The task is to find, among 12 aluminium-doped crystals, one whose substitution energy is -2.4 eV to within 0.1 eV. Each candidate is calculated in turn with r2SCAN in VASP.

The following table gives the change in volume per atom for each candidate, as obtained in earlier calculations.

```
candidate  crystal structure                      defect  change in volume (%)
Si5Pb                   P3m1  Al-doped, cell of 24 atoms                 -2.47
SiGeSnN4                Imma  Al-doped, cell of 28 atoms                 -0.29
GeSnN2                  Ima2  Al-doped, cell of 32 atoms                 -0.65
Sc3InN4                 C2/m  Al-doped, cell of 32 atoms                 -2.25
BaSi6N8O                Imm2  Al-doped, cell of 32 atoms                  1.59
SnS2                   I-42d  Al-doped, cell of 30 atoms                 -3.33
C                    diamond  Al-doped, cell of 32 atoms                  5.74
Si                       R-3  Al-doped, cell of 32 atoms                  0.32
TiSiC2                  P3m1  Al-doped, cell of 36 atoms                  0.67
Si7Sn                   Amm2  Al-doped, cell of 32 atoms                 -1.17
TiTaSi2                P-6m2  Al-doped, cell of 36 atoms                  0.43
Sc5InN6                 P2/m  Al-doped, cell of 24 atoms                 -2.09
```

The search is guided by a trend seen in earlier results for aluminium-doped crystals, where a larger change in volume per atom mostly goes with a higher substitution energy.

Our first calculation is for Al-doped SiGeSnN4, with a result of -1.4 eV. Too high. We therefore choose Al-doped GeSnN2, with a smaller change in volume per atom of -0.65 %, and obtain -1.0 eV. The result for Al-doped GeSnN2 moved away from the target, against the rule of thumb. So change in volume per atom is not all that counts, and we carry on with the search. Since we are above the target, we move to a smaller change in volume per atom. The candidate is Al-doped Sc3InN4 (-2.25 %), and it gives -2.3 eV. This crystal meets the target of -2.4 eV within the tolerance, so it is the one we were looking for. The search took three runs.